Using r2SCAN+D3(BJ) in VASP, I vary the strain along [001] under uniaxial stress until the effective hole mass of SiBr4 (P2_1/c) is 2.340 mₑ to within 0.010 mₑ. Runs are possible at -0.75, 0, +0.75 and +1.5 % and at no other setting.

First setting tried: +0.75 %. Result: 2.410 mₑ. Too high. With a single point I cannot tell the direction, so I tried 0 % as well and got 2.518 mₑ. Drawing a straight line through the last two points puts the target near +1.24 %. At +1.5 %, the nearest available, the result is 2.334 mₑ. Close enough to 2.340 mₑ. Search done.